## Finding a target Debye temperature among crystals of space group Immm that contain nitrogen

Among 16 crystals of space group Immm that contain nitrogen, we want one whose Debye temperature is 863.34 K, within 10.00 K. The Debye temperature comes from PET-OMat-S calculations in UPET 0.3.1, one crystal at a time. The mean atomic mass of each candidate is already known. It is listed below.

```
candidate	mean atomic mass (u)
ZrTi2N3	38.16
Sc2InN3	41.13
Zr2HfN3	67.16
Hf2InN3	85.64
Ti2VCN2	31.12
Hf4NbN5	87.69
NbCr4N5	37.09
Zr3Ti2N5	43.94
Ga4InN5	46.37
Zr3CN2	52.28
YSc2N3	36.81
Nb3CN2	53.12
Zr3Ti4N7	40.23
ZrHf4N5	87.52
Hf3C2N	95.58
Zr2TiN3	45.39
```

This rule holds for crystals of space group Immm that contain nitrogen in earlier results: if the mean atomic mass is higher, the Debye temperature is mostly lower. It guides the search. For Ga4InN5, the first candidate, the Debye temperature is 575.39 K. This is too low. So we pick a crystal with a lower mean atomic mass: Ti2VCN2, with 31.12 u. It gives 870.04 K. This value is close enough to 863.34 K. We have found our crystal.